The aim is to find, among 15 crystals that contain platinum, a crystal with a volume per atom of 11.615 Å³, to within 0.400 Å³. Each candidate is calculated in turn with PBEsol in VASP 6.6.1.

For guidance, here is the mean atomic mass of each candidate, known beforehand.

| candidate | mean atomic mass (u) |
|---|---|
| BaHfPt2Bi2 (R3m) | 187.3 |
| Pd3Pt5 (I4/mmm) | 161.8 |
| Pt6WMo2 (C2/m) | 171.8 |
| PtSi (Pmma) | 111.6 |
| BaPtO3 (P6_3mc) | 76.1 |
| Ag2Au3Pt5 (P1) | 178.2 |
| Ta2PtO6 (P4_2/mnm) | 72.6 |
| MgPtO2 (R-3m) | 62.8 |
| Pd3Pt2Si3Ge2 (P3m1) | 93.9 |
| Al2CoPt2 (Imm2) | 100.6 |
| Fe3Pt (P-4m2) | 90.7 |
| LaPt2GePb (Pmm2) | 161.8 |
| Cu3Pt2 (R-3m) | 116.2 |
| PtW2Si3 (Cm) | 107.8 |
| PdPtSi2 (Pmc2_1) | 89.4 |

Earlier results for crystals that contain platinum show that those with a higher mean atomic mass mostly have a larger volume per atom. I use this to guide the choice.

I start with Pt6WMo2, which gives 14.899 Å³.

The result is above the target. Next is Cu3Pt2, whose mean atomic mass is lower at 116.2 u. It gives 13.093 Å³.

Fitting a straight line to the last two results gives a mean atomic mass of about 70.7 u. The nearest candidate left is Ta2PtO6, at 72.6 u, which gives 11.894 Å³.

This crystal fits the requirement. Search complete.